This search targets a maximum zone-centre phonon frequency without LO shift of 213.0 cm⁻¹ (within 10.0 cm⁻¹) among 10 crystals of three elements. I calculate candidates one by one with PET-MAD-S 1.6 in UPET.

From earlier calculations, I have the following values of volume per atom for the candidates.

```
candidate	structure	volume per atom (Å³)
NbCu6Mo	P-6m2	12.944
ZnGeTe2	R-3m	24.969
K2IBr	P4/mmm	35.740
Hf2Si3Ge5	R3m	23.862
RbCdF3	cubic perovskite	17.127
K2Mg3Ga3	R3m	23.349
AuAsF4	Cmmm	16.286
Si4GeC3	P-43m	12.538
Si7Ge3Sn2	Cm	22.902
InCuAu2	P3m1	17.892
```

In earlier results for crystals of three elements, candidates with a larger volume per atom mostly showed a lower maximum zone-centre phonon frequency without LO shift. I choose the next candidate accordingly.

1. For the first candidate, Si4GeC3, the calculation gives 703.9 cm⁻¹.
2. Too high. A crystal with a larger volume per atom comes next, namely K2IBr at 35.740 Å³, which gives 140.4 cm⁻¹.
3. The value lies below the target, so I select ZnGeTe2, with a smaller volume per atom of 24.969 Å³. I find 176.9 cm⁻¹.
4. The last two results, joined by a straight line, place the target at a volume per atom of roughly 14.316 Å³. I take NbCu6Mo, whose volume per atom of 12.944 Å³ is closest, and obtain 258.2 cm⁻¹.
5. A straight line through the last two results puts the target at a volume per atom of about 19.629 Å³. Of the remaining candidates, InCuAu2 (17.892 Å³) comes closest and gives 209.2 cm⁻¹.

This crystal is the one sought, as its value is close enough to 213.0 cm⁻¹ to meet the tolerance.